Locating a desired volume per atom among crystals of space group Cmcm

Here the aim was a volume per atom of 17.0 Å³, within 0.4 Å³, among 13 crystals of space group Cmcm. Each candidate was calculated in turn at the PBE level in VASP 6.6.1. For every candidate, the mean atomic mass is available beforehand, as listed below.

| candidate | mean atomic mass (u) |
|---|---|
| Nd5MgMn2Al2 | 90.9 |
| Zr2NbN3 | 52.9 |
| Dy2Ni2SiGe2 | 88.0 |
| DyFeSn2 | 113.9 |
| Tm2Al9Ni3 | 54.1 |
| Mg2Ga9Co3 | 60.9 |
| V2Ni5Ge5 | 63.2 |
| TaFeB3 | 53.8 |
| PrCr2GaC | 65.3 |
| Ta2CrFe3 | 96.9 |
| SmCo2Sn4 | 106.2 |
| Lu3Ni2Ge3 | 107.5 |
| Y2MnAl9Ir2 | 61.4 |

The choice of the next candidate was based on earlier results for crystals of space group Cmcm, in which a higher mean atomic mass mostly accompanies a larger volume per atom.

1. The first candidate, Tm2Al9Ni3, gives a volume per atom of 15.7 Å³.
2. Being too low, the value calls for a higher mean atomic mass. For Mg2Ga9Co3, with 60.9 u, the result is 15.4 Å³.
3. For Mg2Ga9Co3, the value departs from the target despite the rule of thumb, showing that the mean atomic mass is not all that matters. We proceeded with the search. Next, PrCr2GaC was chosen for its higher mean atomic mass of 65.3 u, since the previous value was too low. It yields 15.5 Å³.
4. The result falls short of the target. Moving to a higher mean atomic mass, we calculated Nd5MgMn2Al2 (90.9 u) and obtained 26.4 Å³.
5. With the value above the target, we turned to Dy2Ni2SiGe2, whose mean atomic mass is lower at 88.0 u, giving 17.2 Å³.

The search among crystals stopped here, with the sought crystal identified after five runs.